Question: which of 15 crystals that contain tantalum has a volume per atom of 11.772 Å³, within 0.500 Å³? The volume per atom is calculated with vdW-DF-C09 in SIESTA, one candidate at a time. Each candidate's mean atomic mass, known in advance, is given below.

| candidate | structure | mean atomic mass (u) |
|---|---|---|
| BaTaO3 | cubic perovskite | 73.26 |
| TaNbCN | P6_3mc | 74.97 |
| Ba2TaBiO6 | R-3 | 76.06 |
| Li2TaSbO6 | R-3 | 41.26 |
| TaVN2 | P3m1 | 64.98 |
| TaNbW2Se8 | P-6m2 | 106.11 |
| TaWN2 | P3m1 | 98.20 |
| TiTa | P-3m1 | 114.41 |
| TaPt2SnSe8 | P2/m | 110.13 |
| Sr2TaBiO6 | P2_1/c | 66.12 |
| TaVC | P3m1 | 81.30 |
| Ca2TaBiO6 | P2_1/c | 56.61 |
| TaMoN2 | P3m1 | 76.23 |
| TaTe2 | P6_3/mmc | 145.38 |
| TaWTe3S | P3m1 | 129.94 |

In earlier results for crystals that contain tantalum, mean atomic masses and volumes per atom mostly rise together. A higher mean atomic mass thus suggests a larger volume per atom.

1. The first candidate is TaTe2. Its volume per atom comes out as 26.564 Å³.
2. The value exceeds the target, so the choice moves to a lower mean atomic mass. TaVN2 (64.98 u) gives 11.627 Å³.

This crystal meets the target 11.772 Å³, and the search ends.